This page tracks a search among 14 crystals that contain oxygen. The goal is a density of 4.392 g/cm³, give or take 0.200 g/cm³. Candidates are calculated one by one with PBE in VASP 6.6.1. Each candidate comes with a known mean atomic mass, shown here.

| candidate | structure | mean atomic mass (u) |
|---|---|---|
| InBiO | I4/mmm | 113.3 |
| BO3 | Cu3Au type | 14.7 |
| Na2Al2O | P-3m1 | 23.2 |
| AlCd2O | P4/mmm | 67.0 |
| LaNb2O2 | P4/mmm | 71.3 |
| NaTaO | P6_3/mmc | 73.3 |
| ScSi4O | P4/mmm | 28.9 |
| PbTiO3 | cubic perovskite | 60.6 |
| Mg3Te2O | P4/mmm | 57.4 |
| SnPb3O4 | P4mm | 100.5 |
| SnO3 | Cu3Au type | 41.7 |
| ZrO | P4/mmm | 53.6 |
| BPO4 | I-4 | 17.6 |
| InO2 | P4/mmm | 48.9 |

Among crystals that contain oxygen, a higher mean atomic mass mostly goes with a higher density. This comes from earlier results. It helps us pick the next candidate.

Candidate 1 is InBiO. It gives 8.872 g/cm³.

This is too high. So we pick a crystal with a lower mean atomic mass: Mg3Te2O, at 57.4 u. It gives 4.290 g/cm³.

This is the crystal the search was after. It took two runs to find it.